Here we look for the biaxial strain in the (0001) plane at which the density of Al10CoMo (R-3) equals 3.849 g/cm³, within 0.008 g/cm³, based on PBEsol calculations in GPAW. Runs are available only at the following settings: 0, +0.8, +1.6 and +2.4 %.

Starting at +2.4 %, the calculation gives 3.830 g/cm³. Going to +0.8 % is the natural next step, because the value is too low and stretching a crystal usually lowers its density. The run at +0.8 % gives 3.912 g/cm³. Since the target falls between the values at +0.8 % and +2.4 %, +1.6 % is tried next. The result is 3.871 g/cm³. Between +1.6 % and +2.4 % there is no available setting, and neither of them comes within the tolerance of the target. The target, 3.849 g/cm³, still lies between their two results. The closer of the pair is +2.4 %, at 3.830 g/cm³, and a straight-line estimate places the target at about +2.03 %.